**Selection of crystals of space group P4/nmm by transverse speed of sound**

For 11 crystals of space group P4/nmm, the transverse speed of sound is calculated successively with PET-MAD-S 1.6 in UPET 0.3.1 until one is found with a value of 3.1 km/s, within 0.1 km/s. The mean nearest-neighbour distances of the candidates are known from previous calculations and are given below.

| candidate | mean nearest-neighbour distance (Å) |
|---|---|
| TaNb | 2.8666 |
| RuSiGe | 2.4207 |
| CaCdPF | 2.5257 |
| HfTiC2 | 2.1803 |
| SrCdF4 | 2.4008 |
| CaMgBiF | 2.6615 |
| SrZnNF | 2.2742 |
| TaNbN | 2.2259 |
| ZrAg | 2.9088 |
| MgCuP | 2.4842 |
| SrAgHSe | 2.6452 |

For crystals of space group P4/nmm, the transverse speed of sound has been found in most cases to decrease as the mean nearest-neighbour distance increases, which informs the selection of the next candidate.

For SrAgHSe, the first candidate, the transverse speed of sound is found to be 2.1 km/s. Since the value falls short of the target, the search turns to a crystal with a smaller mean nearest-neighbour distance, namely SrCdF4 (2.4008 Å). The result is 2.2 km/s. The value lies below the target. The next candidate is therefore HfTiC2, with a smaller mean nearest-neighbour distance of 2.1803 Å, and its calculation yields 4.4 km/s. A linear estimate based on the last two calculations gives a mean nearest-neighbour distance of approximately 2.3106 Å. The search continues with SrZnNF, whose mean nearest-neighbour distance of 2.2742 Å is the nearest available, and obtains 2.3 km/s. The last two results, taken along a straight line, suggest a mean nearest-neighbour distance near 2.2384 Å. Among those not yet calculated, TaNbN comes closest at 2.2259 Å. Its result is 3.1 km/s. The value lies within the tolerance of the target, and the crystal sought has been identified after five runs.